For HfTiO4 (Pc), the task is to tune the biaxial strain in the (001) plane until the maximum zone-centre phonon frequency without LO shift is 786.5 cm⁻¹ to within 1.0 cm⁻¹. The calculations were done with PET-OMat-S in UPET 0.3.1. We can only run at -2.4, -1.6, -0.8 and 0 %, which means the closest match among those is the best we can report.

The first setting tried is 0 %, which gives 757.7 cm⁻¹.
Since the first run used an extreme setting and its value was too low, the search can only move one way from there. The next run, with −0.8 %, gave 767.3 cm⁻¹.
Going by a straight line through the previous two points, the target should be near −2.40 %. At −2.4 %, the nearest setting on offer, the result is 786.0 cm⁻¹.
This one is inside the tolerance, which ends the search.